**Finding the biaxial strain in the (001) plane that gives Al2Ru (Fddd) a chosen strain normal to the plane**

We look for the biaxial strain in the (001) plane at which the strain normal to the plane of Al2Ru (Fddd) reaches −1.1 % within 0.1 %, and answer this with PET-OMAD-S calculations in UPET 0.3.1. Only the settings -2, -1, +1 and +2 % are open to calculation.

Our first run uses −1 % and returns 0.6 %. So far the result is too high, and a crystal that is stretched in a plane usually gets thinner across it. The search therefore continues with +1 % and obtains −0.5 %. A linear estimate from the last two runs places the target near +2.1 %. We run at +2 %, the closest setting available, and obtain −1.0 %. The result meets the target within the tolerance, and the search stops after three runs.